Among 16 crystals that contain copper, one with a longitudinal speed of sound within 0.08 km/s of 4.79 km/s is sought. Calculations are performed with SevenNet-l3i5 in SevenNet for a single candidate at a time.

For all candidates, the mean atomic mass is available in advance, as shown below.

| candidate | structure | mean atomic mass (u) |
|---|---|---|
| Cu6AuSn | P4/mmm | 87.12 |
| Al2Co3Cu3 | R-3m | 52.68 |
| ZnCu2GeTe2Se2 | P1 | 84.78 |
| CdCuO2 | R3m | 51.99 |
| MnCu3O4 | Fmmm | 38.70 |
| Co5CuRu | P-6m2 | 65.61 |
| CdCuO2 | P4/mmm | 51.99 |
| AlNi2Cu3AgSn | Pmm2 | 70.20 |
| Ti2CoCu2Pt2Ru | Pmmm | 96.62 |
| CoCuRu2 | Pmmm | 81.15 |
| CoCu5Sn6 | R-3 | 90.74 |
| HfTiInCuO6 | R3 | 50.07 |
| TiCuSb | P6_3/mmc | 77.72 |
| NbCu3SeS3 | R3m | 57.34 |
| LiBeCuIr | F-43m | 67.93 |
| MgCuO2 | Cm | 29.96 |

The choice of candidates is guided by earlier results for crystals that contain copper, in which a higher mean atomic mass mostly accompanies a lower longitudinal speed of sound.

The first candidate is Al2Co3Cu3, with a calculated longitudinal speed of sound of 5.60 km/s. As the result exceeds the target, the next candidate should have a higher mean atomic mass. TiCuSb, at 77.72 u, is chosen and yields 4.78 km/s. This result matches the target within the tolerance, so the crystal is the one being looked for. The search required two runs.